At what biaxial strain in the (001) plane does the strain normal to the plane of GaIn2As2P (Cm) come to -1.69 %, within 0.20 %? To find out, we ran PBEsol calculations in the unnamed plane-wave code at several settings. The settings open to us are -2, -1, +1 and +2 %, and no runs are possible in between.

At -1 %, the first calculation yields 0.87 %.

Our current value is too high. Physics points the way here: a crystal that is stretched in a plane usually gets thinner across it. Following that, we moved to +2 % and obtained -1.68 %.

This lies within the tolerance of the target, so the search ends here, after two runs.